**Adjusting the biaxial strain in its plane to obtain a chosen band gap for CdGeI6 (single layer)**

To find the biaxial strain in its plane at which CdGeI6 (single layer) has a band gap of 0.354 eV, within 0.006 eV, a series of PBE calculations was run in SIESTA 5.4.2. Only the settings -0.8, 0, +0.8 and +1.6 % were available for the runs.

We start at 0 %, where the calculation yields 0.279 eV.

This is too low, and a single run does not show which direction to go, so a second run is made at +1.6 %. It gives 0.358 eV.

This is within the tolerance of the target, so the search ends here.

Interpolation between the calculated runs gives about +1.519 % as the setting for exactly 0.354 eV.